### Which of the crystals of three elements has the wanted bulk modulus

Below, 9 crystals of three elements are examined one at a time until one has a bulk modulus within 6.0 GPa of 249.1 GPa. Each bulk modulus is calculated with PET-OMat-S in UPET 0.3.1.

Earlier calculations give the mean nearest-neighbour distance for every candidate, as shown in the following table.

<table>
<tr><th>candidate</th><th>mean nearest-neighbour distance (Å)</th></tr>
<tr><td>VMoGe4 (Cmme)</td><td>2.6784</td></tr>
<tr><td>LaY3Al8 (I-42d)</td><td>2.9464</td></tr>
<tr><td>ZrHf4N5 (Immm)</td><td>2.2559</td></tr>
<tr><td>MnCrSe2 (P-3m1)</td><td>2.6480</td></tr>
<tr><td>VReSi4 (C2/m)</td><td>2.5453</td></tr>
<tr><td>Zn2NiO3 (P-3m1)</td><td>2.1432</td></tr>
<tr><td>Mn6NiPt5 (Pmmm)</td><td>2.6578</td></tr>
<tr><td>InPt5Pb (P4/mmm)</td><td>2.8404</td></tr>
<tr><td>Ta3AlCo8 (C2/m)</td><td>2.4868</td></tr>
</table>

The choice is guided by what earlier results show for crystals of three elements: where the mean nearest-neighbour distance is larger, the bulk modulus is mostly lower.

For the first candidate, VReSi4, the bulk modulus comes out as 207.9 GPa. Too low. Moving to a smaller mean nearest-neighbour distance, the search takes Ta3AlCo8, at 2.4868 Å, which returns 218.3 GPa. A straight line through the two latest results meets the target at a mean nearest-neighbour distance of about 2.3136 Å, so the next candidate is ZrHf4N5, at 2.2559 Å. It yields 250.7 GPa. This is the crystal we were looking for, and the search ends here.